## Solution sheet: thickness of a film with (110) faces and the mean nearest-neighbour distance of Si3Ge2C3 (Fmm2)

The target is a mean nearest-neighbour distance of 1.961 Å for Si3Ge2C3 (Fmm2), within 0.004 Å. The setting to vary is the thickness of a film with (110) faces. Each run uses PET-OMAD-S in UPET. We can run the calculation at 4.7, 7.1, 9.5 and 11.9 Å only.

Start at 7.1 Å. The result is 1.937 Å. The result is too low. To find which way to go, the next run is at 9.5 Å. It gives 1.950 Å. The value moved toward the target but did not reach it. A run further on, at 11.9 Å, gives 1.959 Å. The result is close enough to 1.961 Å. The search ends after three runs.